Calculations with PET-OMAD-S, performed in UPET, are used to locate the share of B replaced by Ga at which BN (zinc blende) has a heat capacity at 300 K of 8.49 J/(K·mol of atoms), within 0.50 J/(K·mol of atoms). Within this study, a crystal can be computed at 0, 25, 50, 75 and 100 % only.

A first calculation at 25 % yields 11.80 J/(K·mol of atoms). This is too high, and a single run does not show which way to go, so a second run is made at 0 %. It gives 8.54 J/(K·mol of atoms). This meets the target within the tolerance, and two runs were needed in all.